Among 12 crystals that contain lead, one with a shear modulus of 23.42 GPa within 3.00 GPa is sought. Candidates are calculated one after another using r2SCAN in the unnamed plane-wave code.

Values of formation energy for the candidates, obtained in earlier calculations, are collected in the table below.

| candidate | formation energy (eV/atom) |
|---|---|
| TaPbS2 (P6_3/mmc) | −1.03 |
| GeSnPb2Se4 (P4/mmm) | −0.43 |
| In3Pb (Cmmm) | 0.00 |
| CdCu2PbTeS3 (Cm) | −0.37 |
| GePb4Te5 (R-3m) | −0.39 |
| Sn2PbO4 (P4_2/mbc) | −1.19 |
| SrNb2PbO6 (Fm-3m) | −2.63 |
| WPbO4 (I4_1/amd) | −2.04 |
| Lu3PbS4 (Pm-3m) | −1.59 |
| BaTaAlPbO6 (F-43m) | −2.86 |
| CaSn2PbO6 (P4/mmm) | −1.94 |
| Cd3PbTe4 (Pm-3m) | −0.40 |

Among crystals that contain lead, a higher formation energy has in earlier results mostly gone together with a lower shear modulus, and the selection follows this relation. For the first candidate, TaPbS2, the calculation gives 29.29 GPa. A result above the target calls for a crystal with a higher formation energy. The next candidate, GeSnPb2Se4 (−0.43 eV/atom), gives 32.62 GPa. With GeSnPb2Se4, the result moves away from the target, which shows that the formation energy is not all that counts. The search is continued. A result above the target calls for a crystal with a higher formation energy. The next candidate, In3Pb (0.00 eV/atom), gives 5.00 GPa. A straight line through the last two results places the target at a formation energy of about −0.29 eV/atom. Of the remaining candidates, CdCu2PbTeS3 comes closest (−0.37 eV/atom) and gives 18.89 GPa. By a linear estimate, the target corresponds to a formation energy of about −0.49 eV/atom. Cd3PbTe4, whose formation energy of −0.40 eV/atom is nearest among the remaining candidates, yields 24.28 GPa. With its result inside the tolerance, this crystal is the one sought, and no further candidates are examined.